### Crystals that contain cadmium with a given mean nearest-neighbour distance

The search seeks, among 13 crystals that contain cadmium, one with a mean nearest-neighbour distance of 1.9060 Å to within 0.0400 Å, calculating each candidate in turn with r2SCAN+rVV10 in the unnamed code.

Known values of mean atomic mass for the candidates are as follows.

| candidate | structure | mean atomic mass (u) |
|---|---|---|
| Ti2CdPb | Pmmm | 104 |
| CdO | rock salt | 64 |
| MgCd5S6 | Cm | 65 |
| In2CdSiO4 | P-3m1 | 54 |
| CdGeCO | P3m1 | 53 |
| Cd3Pd | Cu3Au type | 111 |
| Mg2Zn3CdO6 | R3 | 38 |
| LiCd2P2 | I4/mmm | 59 |
| MnCd2Re5Ge4 | Cmmm | 125 |
| CdCuPb2O4 | I4mm | 82 |
| Mg2ZnCd3Se5S | P3m1 | 73 |
| CdH2O2 | P-3m1 | 29 |
| CdPbO2 | P4mm | 88 |

Earlier results for crystals that contain cadmium show that those with a higher mean atomic mass mostly have a larger mean nearest-neighbour distance, which guides the choice of candidates.

1. Ti2CdPb is taken first and gives 2.9446 Å.
2. Too high, so the search turns to a lower mean atomic mass, choosing Mg2Zn3CdO6 (38 u), which gives 1.9768 Å.
3. From the last two results, a linear estimate gives a mean atomic mass of about 33 u. The closest candidate left is CdH2O2 (29 u), which gives 1.2333 Å.

No untried candidate has a mean atomic mass between 29 u and 38 u, the interval in which the sought crystal is expected to lie according to the results so far and the rule guiding the search. The search therefore closed with Mg2Zn3CdO6 as the closest case, at 1.9768 Å.